For CoPdSbAs (Pmm2), the biaxial strain in the (001) plane yielding a volume per atom of 17.09 Å³ to within 0.03 Å³ is sought. PBEsol calculations with SIESTA are used for this purpose. No settings other than -2.4, -1.2, 0, +1.2 and +2.4 % were available for the calculations.

An initial run at 0 % yields 16.92 Å³. The value obtained so far was too low. Since stretching a crystal usually gives it more volume, the search was moved to +1.2 %, where 17.07 Å³ was obtained. The tolerance is therefore satisfied, and the search was completed after two runs.